# Pressure as a handle on the density of Sr2ZnWO6 (Fm-3m)

We look for the pressure at which Sr2ZnWO6 (Fm-3m) has a density of 6.94 g/cm³, within 0.02 g/cm³, using PBEsol in GPAW 26.7.0. Runs are possible only at the following settings: 0, 2, 4 and 8 GPa.

Our first run is at 8 GPa. It yields 7.27 g/cm³. The value so far is too high. Since pressure raises the density, the next run uses 4 GPa, which gives 7.11 g/cm³. A linear estimate from the last two runs puts the target near -0.3 GPa. We run at 0 GPa, the closest setting available, and get 6.94 g/cm³. That is within the tolerance, which ends the search after three runs.